The question is which biaxial strain in the (0001) plane brings the Fermi velocity of CoRh (WC type) to 3.696 ×10⁵ m/s, within 0.005 ×10⁵ m/s. It is answered by PBE calculations carried out with Quantum ESPRESSO 7.5. Runs are available at -2, -1, 0, +1 and +2 % and at no intermediate or further settings.

The first calculation is done at −1 % and gives 3.741 ×10⁵ m/s. The value is above the target, and the direction of change is not yet known, so a second run is done at 0 %, giving 3.721 ×10⁵ m/s. A linear estimate from the last two results gives about +1.2 %. The closest setting that can be used is +1 %, and it gives 3.694 ×10⁵ m/s. This is within the tolerance, so the search ends after three runs.